# Which of the crystals that contain cobalt has the required density

Which of 13 crystals that contain cobalt has a density of 13.3 g/cm³, within 0.4 g/cm³? We calculated the density for one candidate at a time with EAM in LAMMPS 22 Jul 2025. For all candidates the mean atomic mass is already available:

```
candidate          mean atomic mass (u)
FeCo5Pt6 (Cmmm)                     127
FeCo3Pt2 (P3m1)                     104
CoPd2Pt (Cm)                        117
Fe3CoAuPd (Amm2)                     88
AlCoCu2 (R3m)                        53
FeCo (Amm2)                          57
CoAg (Fdd2)                          83
Co2Ni3Cu3 (P-4m2)                    61
CoNi2Pt (P4mm)                       93
CoNi2Cu (I-4m2)                      60
Co2Cu3Ag (Pm)                        69
FeCoPt2 (Cmmm)                      126
Ti2CoCu (P4/mmm)                     55
```

Earlier results for crystals that contain cobalt suggest that the density is mostly higher where the mean atomic mass is higher, and the search uses this as a guide.

1. We began with Fe3CoAuPd, which gives 11.3 g/cm³.
2. Below the target, hence a higher mean atomic mass: FeCo3Pt2, with 104 u, gives 13.8 g/cm³.
3. The last two results, taken on a straight line, point to a mean atomic mass near 101 u. Next is CoNi2Pt, closest at 93 u. It gives 13.1 g/cm³.

So this is the one, and the search is complete after three runs.